In this exercise, the pressure is varied until the elastic constant C11 of C (diamond) lies within 3.00 GPa of 975.91 GPa. The elastic constant C11 is calculated with PET-OMAD-S in UPET. For this exercise, the available settings are limited to 0, 3, 6, 9 and 12 GPa.

The search begins at 0 GPa, which gives 960.38 GPa.

Since the starting setting was an extreme one and its result came out too low, the search can only move in one direction. Trying 6 GPa gives 991.75 GPa.

Next, a linear estimate from the last two runs gives about 3.0 GPa, so the run is made at 3 GPa. It gives 975.88 GPa.

That is close enough to 975.91 GPa to lie within the tolerance, so the search stops after three runs.

To summarise, the next table shows all of these runs in the order they were performed.

```
pressure (GPa)  C11 (GPa)
0                  960.38
6                  991.75
3                  975.88
```